Among 9 crystals that contain tantalum, one with a transverse speed of sound within 0.05 km/s of 2.67 km/s is sought. Calculations with PET-OMat-S in UPET are run for one candidate at a time. Already available for all candidates is the mean atomic mass, given in this table.

| candidate | structure | mean atomic mass (u) |
|---|---|---|
| Ta4Co7Ag | C2/m | 104 |
| Ta2NbSiC2 | I4mm | 84 |
| TaWMoN3 | R3 | 84 |
| TaGa3 | I4/mmm | 98 |
| TaVC2 | R-3m | 64 |
| HfTaVC3 | P3m1 | 74 |
| Ta3MoN2 | P3m1 | 111 |
| Ta2CrWN2 | P4mm | 104 |
| TiTa3B4 | Pm-3m | 79 |

Guided by earlier results for crystals that contain tantalum, the search assumes that a higher mean atomic mass mostly means a lower transverse speed of sound.

Starting with TaWMoN3, the calculation gives 3.65 km/s. That is too high, so a crystal with a higher mean atomic mass comes next: Ta3MoN2, with 111 u. It gives 2.17 km/s. The result falls short of the target. Moving to a lower mean atomic mass, the next candidate is TaGa3 (98 u), which gives 2.70 km/s. That makes it the crystal sought, and the search stops after three runs.